**Target maximum zone-centre phonon frequency without LO shift among crystals that contain zirconium**

The search covers 10 crystals that contain zirconium and looks for a maximum zone-centre phonon frequency without LO shift of 998 cm⁻¹ within 20 cm⁻¹. Each candidate is calculated in turn with LDA in Quantum ESPRESSO.

The volume per atom of every candidate is known from earlier calculations and is listed below.

| candidate | structure | volume per atom (Å³) |
|---|---|---|
| CaZrO3 | P3m1 | 12.0 |
| ZrMnIrGe | F-43m | 14.2 |
| ZrCO4 | I4_1/amd | 9.1 |
| ZrO2 | I4_1/amd | 13.9 |
| ZrGeO4 | I-4m2 | 12.2 |
| ZrHfO4 | Pmmn | 10.7 |
| BaZrS3 | cubic perovskite | 24.1 |
| ZrIr3 | Cu3Au type | 14.9 |
| ZrCoBi | half-Heusler | 18.8 |
| ZrNbO4 | P-4m2 | 10.4 |

In earlier results on crystals that contain zirconium, volumes per atom and maximum zone-centre phonon frequencies without LO shift mostly move in opposite directions, a larger volume per atom going with a lower maximum zone-centre phonon frequency without LO shift. The search relies on this. ZrGeO4 comes first and gives 737 cm⁻¹. Next, with a smaller volume per atom: ZrCO4 (9.1 Å³), giving 1005 cm⁻¹. This crystal is the one sought, and the search ends.